Calculations at the PBE level in VASP 6.6.1 were used to locate the share of B replaced by C at which LuYIr6B4 (P6/mmm) attains a lattice parameter a of 5.412 Å, to within 0.002 Å. Runs can be carried out only at 0, 25, 50, 75 and 100 %, with no intermediate settings.

The search starts at 75 % with a result of 5.388 Å. Being too low, this value called for a second run to establish the direction, and at 25 % we find 5.411 Å. With this result inside the tolerance, the search stops, having taken two runs in total.